**Minimum direct gap of ScGa2InO6 (R3) as a function of biaxial strain in the (0001) plane**

This run series determines the biaxial strain in the (0001) plane at which the minimum direct gap of ScGa2InO6 (R3) reaches 2.344 eV, within 0.030 eV. Each run is a PBE calculation in VASP 6.6.1. Only the settings 0, +1, +2 and +3 % are available for runs.

The starting setting is +1 %. The calculated value there is 2.539 eV. The first value exceeds the target. To find the direction, a second run is made at +2 %. Its result is 2.345 eV. The target of 2.344 eV is reached within the tolerance. The search stops after two runs.